A crystal with a minimum direct gap of 2.369 eV, within 0.100 eV, was sought among 9 crystals that contain potassium. The minimum direct gap was calculated for one candidate after another with PBEsol+D3(BJ) in GPAW. The calculations were done on structures that had previously been relaxed with PBE.

For each candidate, the mean atomic mass, which was known beforehand, is given in the following table.

```json
[
  {"candidate": "K2CuBiCl6", "structure": "Fm-3m", "mean atomic mass (u)": 56.34},
  {"candidate": "RbKAu6S4", "structure": "Cm", "mean atomic mass (u)": 119.55},
  {"candidate": "KGaF4", "structure": "I4/mcm", "mean atomic mass (u)": 30.80},
  {"candidate": "KBe2BO3F2", "structure": "R32", "mean atomic mass (u)": 17.10},
  {"candidate": "KTlF4", "structure": "I4/mcm", "mean atomic mass (u)": 53.25},
  {"candidate": "K2S3", "structure": "Cmc2_1", "mean atomic mass (u)": 34.88},
  {"candidate": "KAuF4", "structure": "I4/mcm", "mean atomic mass (u)": 52.01},
  {"candidate": "CsKAu2", "structure": "P4/mmm", "mean atomic mass (u)": 141.49},
  {"candidate": "KInF4", "structure": "I4/mcm", "mean atomic mass (u)": 38.32}
]
```

Among crystals that contain potassium, earlier results indicate that the minimum direct gap is mostly smaller where the mean atomic mass is higher. This served as a guide in the search. For RbKAu6S4, the first candidate, the minimum direct gap came out as 1.379 eV. Too low, so the search moved to a lower mean atomic mass, choosing K2CuBiCl6 at 56.34 u. It gave 1.696 eV. Too low a result was obtained, and the next candidate, KInF4, was picked for its lower mean atomic mass of 38.32 u. Its result is 3.334 eV. By a linear estimate through the last two results, the target lies at a mean atomic mass of about 48.94 u. Among the remaining candidates, KAuF4 is closest, at 52.01 u, and gave 2.358 eV. This crystal is therefore the one that was looked for, and the search was ended there.